This search finds the biaxial strain in the (001) plane for which ZrHf2TiO8 (Pmm2) reaches a volume per atom of 20.24 Å³, with a tolerance of 0.02 Å³. Runs use MACE-MPA-0 in MACE. Calculations can be set up at -2, -1, 0, +1 and +2 % and at no other settings.

A first calculation at 0 % yields 20.34 Å³. The current value is too high, and stretching a crystal usually gives it more volume. The search therefore moves to -2 %. The result there is 20.11 Å³. A linear estimate from the last two runs puts the target at about -0.9 %. The run at -1 %, the closest setting, gives 20.23 Å³. With this result inside the tolerance, the search ends. It took three runs.

For reference, the runs described above are tabulated below in chronological order.

```
strain (%)  volume per atom (Å³)
0                          20.34
-2                         20.11
-1                         20.23
```